This record covers a search among 15 crystals of space group Cm that contain phosphorus for a formation energy of -0.54 eV/atom within 0.02 eV/atom. The formation energy of each candidate was calculated individually, using LDA in SIESTA.

The mean atomic mass was known for each candidate in advance:

| candidate | mean atomic mass (u) |
|---|---|
| GaIn4Sb3P2 | 95.62 |
| BSb2AsP2 | 65.20 |
| Ga4As3P | 66.83 |
| Al2GaIn5As2P6 | 64.59 |
| In4As3P | 89.38 |
| Al2Ga2InP5 | 46.31 |
| AlIn2AsP2 | 65.58 |
| Ga3As2P | 65.00 |
| Al4As3P | 45.46 |
| Ga4Sb2AsP | 78.54 |
| Al5As3P2 | 42.16 |
| AlGa4Sb2P3 | 64.23 |
| B4P3N | 18.77 |
| Ga4In2As3P3 | 68.85 |
| Ta2PdP3F3 | 68.69 |

The candidates were ordered using a trend found in earlier results for crystals of space group Cm that contain phosphorus: those with a higher mean atomic mass mostly had a higher formation energy.

The first candidate was GaIn4Sb3P2, with a formation energy of -0.11 eV/atom. Too high. The next candidate, Ga4In2As3P3, had a lower mean atomic mass (68.85 u) and gave -0.29 eV/atom. The value was above the target. Al2Ga2InP5 followed, with a lower mean atomic mass of 46.31 u, and yielded -0.43 eV/atom. To bring the value down, a lower mean atomic mass was needed. Al5As3P2, at 42.16 u, was calculated and returned -0.53 eV/atom. The requirement was met, and no further crystals were examined.